## The band gap of crystals of four elements: locating a match

Among 14 crystals of four elements, which one has a band gap of 5.802 eV (within 0.100 eV)? We compute candidates singly with PBE0 in VASP. The structures come from a prior relaxation with r2SCAN.

The table below lists the known mean atomic mass of each candidate.

| candidate | mean atomic mass (u) |
|---|---|
| Sr2VInO6 (Fm-3m) | 44 |
| CuSiBiS (R3m) | 83 |
| Hf2Ti2SeS7 (Cm) | 63 |
| CdCu2GeS4 (Pmn2_1) | 55 |
| Zr2SnPb3O9 (Cm) | 71 |
| HfTi2SiO8 (Pm) | 36 |
| InB2PN2 (P3m1) | 33 |
| Cd3Hg3Te4S2 (Pm) | 126 |
| MgHgTeSe (Pmm2) | 108 |
| AlGaBiAs (I2_12_12_1) | 95 |
| ZnCd3Se2S2 (Pmm2) | 78 |
| AlGa3Sb2As2 (Pmm2) | 79 |
| Si2SnCO8 (C2) | 26 |
| Sr2TiSnO6 (P4/mmm) | 44 |

Earlier results on crystals of four elements guide the search. In that group, crystals whose mean atomic mass is higher mostly have a smaller band gap.

MgHgTeSe comes first. Its band gap is 1.815 eV. Since the value is too low, we choose InB2PN2, with a lower mean atomic mass of 33 u, and obtain 1.957 eV. That is too low, so we take a crystal with a lower mean atomic mass: Si2SnCO8, with 26 u. It gives 5.754 eV. That matches the target 5.802 eV within the tolerance, and the search stops at this crystal after three runs.